To find the pressure that brings the elastic constant C11 of CaS (rock salt) to 134.04 GPa within 2.00 GPa, a series of PET-OMAD-S calculations was run in UPET. Calculations are, however, available only at 0, 1, 2, 3 and 4 GPa, so the answer must be drawn from these settings alone.

The calculation at 4 GPa returns 176.03 GPa. 3 GPa is taken next, because the first run, made at the outermost setting, returned a value that was too high and so left only one direction open. The value at 3 GPa is 162.39 GPa.

A linear estimate from the last two points places the target near 0.9 GPa, so the next run is at 1 GPa, the closest setting available. It gives 141.23 GPa. Taking the last two results to lie on a straight line gives an estimate of about 0.3 GPa, and the run is made at the nearest available setting, 0 GPa. It gives 134.85 GPa. The result lies within the tolerance, so no further runs are needed.

The table that follows sets out all of these runs in the sequence in which they were performed.

| pressure (GPa) | C11 (GPa) |
|---|---|
| 4 | 176.03 |
| 3 | 162.39 |
| 1 | 141.23 |
| 0 | 134.85 |